## Finding a crystal with the wanted Young's modulus among crystals of space group Amm2

We look for a crystal with a Young's modulus of 207.80 GPa, give or take 10.00 GPa, among 14 crystals of space group Amm2. The Young's modulus is computed for one candidate after another, with PET-OMat-S in UPET. The table below lists the mean nearest-neighbour distance for each candidate, taken from earlier calculations.

| candidate | mean nearest-neighbour distance (Å) |
|---|---|
| IrMoO5 | 1.899 |
| MgZr2In2CdNi4 | 2.625 |
| Y2Re4SiGeC2 | 2.217 |
| ScInN2 | 2.269 |
| La2AuPt | 3.078 |
| AgAu2PdPt2 | 2.823 |
| ZrHf2Cr3N6 | 2.104 |
| Nb3CN2 | 2.114 |
| Ti3CoPt2Si2Ge | 2.433 |
| CuAg3Au2Sn2 | 2.868 |
| Th3Co3Sn2Pb | 2.821 |
| Ga2In2SbP3 | 2.498 |
| RbKBaSr5 | 4.313 |
| Pd5RuGe3 | 2.510 |

For crystals of space group Amm2, earlier calculations suggest that the mean nearest-neighbour distance and the Young's modulus tend to move in opposite directions: a larger mean nearest-neighbour distance mostly means a lower Young's modulus. That guides which candidate to try.

The search begins with AgAu2PdPt2. Its Young's modulus is 113.04 GPa. Too low a value calls for a smaller mean nearest-neighbour distance. The candidate ScInN2, with 2.269 Å, is calculated next and gives 269.76 GPa. Drawing a straight line through the last two points, the target should sit at a mean nearest-neighbour distance near 2.488 Å. The closest remaining candidate is Ga2In2SbP3 at 2.498 Å, which gives 76.39 GPa. Following a straight line through the two latest results, we aim for a mean nearest-neighbour distance of about 2.342 Å. That points to Ti3CoPt2Si2Ge (2.433 Å), which gives 204.63 GPa. This is the crystal we were looking for, so the search stops here.